At which pressure does NaAuCl2 (Amm2) have a density of 5.8 g/cm³, within 0.1 g/cm³? The calculations below, done with PBEsol in VASP 6.6.1, answer this. We can only run the calculations at 0, 1, 2 and 3 GPa.

The first run, at 2 GPa, gives 6.1 g/cm³. The value so far is too high. Since pressure raises the density, the next run was 0 GPa, which gave 5.6 g/cm³. Drawing a straight line through the last two results puts the target near 0.8 GPa. I ran the nearest setting, 1 GPa, and got 5.8 g/cm³. That is close enough to 5.8 g/cm³, so no further runs are needed.